The density of 17 crystals that contain cobalt is calculated one by one with PBEsol in the unnamed code until one comes to 5.1 g/cm³ within 0.5 g/cm³.

The mean atomic mass is already known for each candidate:

<table>
<tr><th>candidate</th><th>mean atomic mass (u)</th></tr>
<tr><td>AlCo (rock salt)</td><td>43</td></tr>
<tr><td>CoW3 (P4mm)</td><td>153</td></tr>
<tr><td>TaCo3 (Cu3Au type)</td><td>89</td></tr>
<tr><td>CoSi2 (P4/mmm)</td><td>38</td></tr>
<tr><td>Co3Sn2 (P-6m2)</td><td>83</td></tr>
<tr><td>SrCo3 (Cu3Au type)</td><td>66</td></tr>
<tr><td>Co2P (P-62m)</td><td>50</td></tr>
<tr><td>CoBiO3 (P4mm)</td><td>63</td></tr>
<tr><td>CoAs3 (Im-3)</td><td>71</td></tr>
<tr><td>CoW3 (Fm-3m)</td><td>153</td></tr>
<tr><td>CoSn3 (Cmce)</td><td>104</td></tr>
<tr><td>CoW3 (P4/mmm)</td><td>153</td></tr>
<tr><td>ZnCo3C (Pm-3m)</td><td>51</td></tr>
<tr><td>KCoF3 (cubic perovskite)</td><td>31</td></tr>
<tr><td>CoPdO2 (R-3m)</td><td>49</td></tr>
<tr><td>CoGe (P2_13)</td><td>66</td></tr>
<tr><td>CoPt3O6 (Cmmm)</td><td>74</td></tr>
</table>

The candidates are crystals that contain cobalt. Earlier results for crystals that contain cobalt indicate that a higher mean atomic mass mostly comes with a higher density, and this guides which candidate is tried.

First candidate: CoBiO3, giving 9.4 g/cm³. Above target, so a lower mean atomic mass is needed. KCoF3, at 31 u, gives 3.9 g/cm³. Linear estimate: a mean atomic mass of about 38 u. The nearest remaining candidate, CoSi2 (38 u), gives 5.2 g/cm³. The value lies within the tolerance, so this crystal is the answer to the search.